Below, the biaxial strain in the (0001) plane is varied for GaP (wurtzite) until its minimum direct gap lies within 0.03 eV of 1.05 eV. The calculations were done in Elk with PBEsol. The crystal structures were relaxed beforehand with a different method, PBE. Keep in mind that runs exist for 0, +1, +2 and +3 % only.

A first calculation at 0 % yields 1.20 eV. The first run was made at an extreme setting, and the result was above the target. Only one side of the range is left to try. With +2 % the value is 0.88 eV. Drawing a straight line through the last two results, we expect the target at about +0.9 %. The run at +1 %, the nearest setting we can use, gives 1.04 eV. This meets the target within the tolerance. In total the search took three runs.

The following table gathers the runs discussed above and keeps the order in which they were made.

| strain (%) | minimum direct gap (eV) |
|---|---|
| 0 | 1.20 |
| 2 | 0.88 |
| 1 | 1.04 |